Finding the strain along [11-20] under uniaxial stress that gives Y3Sc2AlN6 (P3m1) a chosen volume per atom

We seek the strain along [11-20] under uniaxial stress at which Y3Sc2AlN6 (P3m1) has a volume per atom of 12.44 Å³, to within 0.02 Å³. The answer comes from PET-OMat-S calculations run in UPET 0.3.1. The accessible settings are limited to -2.4, -1.2, 0, +1.2 and +2.4 %.

At 0 %, the first calculation gives 12.59 Å³. Because stretching a crystal usually gives it more volume, the search can respond to a value that is too high in a definite way. It continues with -1.2 %. That run gives 12.52 Å³. A linear estimate based on the two most recent runs gives about -2.6 %. The nearest setting available is -2.4 %, and the result there is 12.45 Å³. This meets the target of 12.44 Å³ within the tolerance. Three runs were needed in total.

All runs discussed so far are collected in the following table, in the order of their execution.

| strain (%) | volume per atom (Å³) |
|---|---|
| 0 | 12.59 |
| -1.2 | 12.52 |
| -2.4 | 12.45 |